### Search over share of Na replaced by Li for the lattice parameter a of Na3Ag2F5 (Immm)

The question was at which share of Na replaced by Li the lattice parameter a of Na3Ag2F5 (Immm) reached 3.31 Å, within 0.02 Å. It was answered with vdW-DF calculations in SIESTA. Runs were available for 0, 33.3, 66.7 and 100 %, and only for these.

The search began at 66.7 %, which gave 3.23 Å. A second run was made at 0 %, because the value was too low and one run did not show the direction. This run gave 3.44 Å. The straight line through the last two points crossed the target at about 41 %. At 33.3 %, the nearest setting, the result was 3.31 Å. This was within the tolerance, and the search ended after three runs.